# Finding the biaxial strain in the (10-10) plane at which Sr2IBr3 (P-6m2) reaches a given minimum direct gap

The target is a minimum direct gap of 2.83 eV for Sr2IBr3 (P-6m2), with a tolerance of 0.01 eV. The setting to be varied is the biaxial strain in the (10-10) plane. All runs use LDA in Quantum ESPRESSO. Calculations are available only at the following settings: 0, +0.75, +1.5 and +2.25 %.

At 0 %, the starting point, the value is 2.91 eV. The value from the first run is too high. That run used the outermost setting, so nothing lies further in that direction. We therefore turn to +0.75 %, and obtain 2.84 eV. The target of 2.83 eV is thus met. The search required two runs.